### Progress report: searching crystals that contain germanium for a given maximum zone-centre phonon frequency without LO shift

I have 10 crystals that contain germanium to choose from, and I want one with a maximum zone-centre phonon frequency without LO shift of 636.8 cm⁻¹ within 20.0 cm⁻¹. I compute the maximum zone-centre phonon frequency without LO shift for one candidate at a time, with MACE-MPA-0 in MACE 0.3.16.

Earlier calculations already provide the volume per atom of each candidate. I list these values here.

| candidate | structure | volume per atom (Å³) |
|---|---|---|
| ZrGe2SnO6 | Fm-3m | 13.75 |
| MgGeP2 | I-42d | 22.32 |
| CoPtSiGe | P2_1/m | 14.22 |
| Ge3Sn3N8 | P-6 | 14.70 |
| TiRu2Ge | P4/mmm | 14.11 |
| VPd4Ge | P-6m2 | 15.15 |
| Mg2ZnGeO4 | P4mm | 12.10 |
| Zr3GeO8 | P-4m2 | 11.49 |
| ZrHfSiGe | Pm | 17.93 |
| GaGe2Sb3Se8 | C222 | 25.52 |

For crystals that contain germanium, the maximum zone-centre phonon frequency without LO shift is mostly lower where the volume per atom is larger, according to earlier results. This guided my choice.

First I calculated TiRu2Ge, and the maximum zone-centre phonon frequency without LO shift is 284.1 cm⁻¹. Since the result is too low, I moved to Zr3GeO8, whose volume per atom is smaller at 11.49 Å³. The result is 646.6 cm⁻¹. I therefore ended the search here, since this is the crystal I set out to find.